I searched for the share of Zn replaced by Pb at which the mean nearest-neighbour distance of ZnTe (zinc blende) is 2.643 Å, give or take 0.030 Å, using TPSS in VASP 6.6.1. Only 0, 25, 50, 75 and 100 % are available as settings for these runs.

Starting at 75 %, the calculation gave 2.878 Å. Too high, but with only one run I couldn't tell which way to move. A second run at 50 % gave 2.808 Å.

Moving further in the same direction, to 25 %, gave 2.750 Å. Still short of the target after a step the right way, I tried 0 %, which gave 2.649 Å. This lands close enough to the target of 2.643 Å, and the search ended after four runs.

For reference, here are all of these runs in a table, in the order they were done.

| share replaced (%) | mean nearest-neighbour distance (Å) |
|---|---|
| 75 | 2.878 |
| 50 | 2.808 |
| 25 | 2.750 |
| 0 | 2.649 |